## Searching among crystals of 5 elements for a given band gap

The task is to find, among 11 crystals of 5 elements, a crystal whose band gap is 0.726 eV to within 0.100 eV. Each candidate is calculated in turn with LDA, using GPAW 26.7.0. The structures entering these calculations come from an earlier relaxation with HSE06.

For each candidate we already know the mean atomic mass, as listed below.

```
candidate             mean atomic mass (u)
Ba2Ca2BiSbS (I4mm)                   102.5
Li2SeC2SN2 (Pm)                       22.1
KNaTaNbO6 (Pmmm)                      43.2
CdAg2SnTe3S (Cm)                     107.7
BaSrScSbO6 (R3)                       48.8
Na2InH4ClO4 (P4/nmm)                  22.0
AlB2SbAsP (Cm)                        46.0
Cu2GePbSe2S2 (C2)                     78.6
Al3Ga3Sb2As3P (Cm)                    65.8
Ag2HgSiTeSe3 (Cm)                    101.1
Na2InH4IO4 (P4/nmm)                   29.6
```

We can guide the search with a trend seen in earlier results for crystals of 5 elements: where the mean atomic mass is higher, the band gap is mostly smaller.

As a first candidate we take BaSrScSbO6, which gives 3.699 eV. The result lies above the target. Following the rule of thumb, we pick a crystal whose mean atomic mass is higher, namely Ba2Ca2BiSbS (102.5 u), and obtain 0.477 eV. A straight line through the last two results puts the target at a mean atomic mass of about 98.3 u. Nearest remaining: Ag2HgSiTeSe3 (101.1 u), which gives 0.000 eV. The rule of thumb fails for Ag2HgSiTeSe3, whose result lies further from the target than before. The mean atomic mass alone does not settle the matter, and we carry on. Because the value is below the target, we look for a lower mean atomic mass and take Cu2GePbSe2S2 (78.6 u). Its result is 0.713 eV. The search among the crystals is complete, since this one meets the target of 0.726 eV.